Here we look for a crystal with a longitudinal speed of sound of 2.168 km/s, within 0.200 km/s, among 15 crystals that contain tungsten. One candidate at a time is calculated with PBE using the unnamed plane-wave code. Before we start, let's look at the volume per atom of each candidate, as found in earlier calculations.

```
candidate,structure,volume per atom (Å³)
HfWO4,Cmmm,12.2
TiWO4,Cmmm,11.0
W2SiC,P4/mmm,13.2
Rb2WCl6,Fm-3m,29.7
NbWMo2,Cmm2,16.4
HfWSi2,P-6m2,16.4
NbVW2,C2/m,15.9
WMo2O9,Cmmm,15.2
W2MoN3,Cm,10.3
TaW3Si8,I4/mmm,13.9
CsInWMoO8,P3m1,21.6
WMoN2,P6_3/mmc,10.2
NbCrW2P2,P4mm,14.6
TiVW2,P2/m,15.5
WSiAs,P4/nmm,15.7
```

Here a trend helps: among crystals that contain tungsten, a larger volume per atom mostly goes with a lower longitudinal speed of sound, according to earlier results. This guides which candidate to try next.

To start, we calculate TiWO4 and obtain 7.171 km/s. That is too high, so next is a crystal with a larger volume per atom: Rb2WCl6, at 29.7 Å³. It gives 2.211 km/s. That value is close enough to the target of 2.168 km/s, and this crystal is the one the search was after. It took two runs.